This section determines the biaxial strain in the (0001) plane at which the volume per atom of Sc2AlGaO6 (P-6m2) reaches 10.63 Å³, within 0.03 Å³. The answer is obtained from SevenNet-l3i5 calculations in SevenNet. The available runs are restricted to the settings -3.6, -2.4, -1.2 and 0 %.

The first run, at 0 %, gives 10.97 Å³. It is known that stretching a crystal usually gives it more volume. With the present value too high, the appropriate next setting is -1.2 %, and it gives 10.83 Å³. Drawing a straight line through the two most recent results gives about -2.9 % for the target. The run at -2.4 %, the nearest available setting, gives 10.70 Å³. A straight line through the last two runs reaches the target at about -3.0 %. The nearest available setting is -3.6 %, which gives 10.55 Å³. The results for -3.6 % and -2.4 % enclose the target of 10.63 Å³, but both miss it by more than the tolerance, and no other setting lies between them. The best available result is 10.70 Å³, for -2.4 %. A linear estimate puts the target at about -3.0 %.